Finding a target density of states near the Fermi level among crystals that contain titanium

The question was which of 15 crystals that contain titanium had a density of states near the Fermi level of 0.792 states/eV per atom, within 0.030 states/eV per atom. We calculated the density of states near the Fermi level one candidate at a time, with PBE in GPAW. Earlier work had computed the mean nearest-neighbour distance for all candidates. The values follow.

| candidate | mean nearest-neighbour distance (Å) |
|---|---|
| TiPdSi (F222) | 2.61 |
| ZrTi2MoSi4 (Pm) | 2.51 |
| Ti3Mn3Sn2 (P-6m2) | 2.70 |
| LaTiSi2 (Pmc2_1) | 2.62 |
| TiP (P6_3/mmc) | 2.47 |
| TiSn (P-3m1) | 2.77 |
| HfTiSiC (R3m) | 2.32 |
| ZrTiNb2Si4 (Pmm2) | 2.63 |
| Ti2Ni (antifluorite) | 2.53 |
| TiAl2Ru2W (Imm2) | 2.62 |
| Ti4PdSi (P-6m2) | 2.55 |
| TiInN2 (C2/m) | 2.16 |
| SrTiRuPbO6 (P4mm) | 2.12 |
| TiWN (P31m) | 2.08 |
| NaTiO3 (P4mm) | 1.98 |

Among crystals that contain titanium, a larger mean nearest-neighbour distance had mostly gone with a higher density of states near the Fermi level in earlier results. We used this to choose. A first calculation on TiP gave a density of states near the Fermi level of 0.385 states/eV per atom. Too low. The next candidate needed a larger mean nearest-neighbour distance. Ti3Mn3Sn2 had 2.70 Å and gave 1.038 states/eV per atom. The linear estimate gave a mean nearest-neighbour distance of about 2.61 Å. TiPdSi, at 2.61 Å, was the nearest candidate left. Its result was 0.818 states/eV per atom. That result lay within the tolerance. This was the crystal looked for, found after three runs.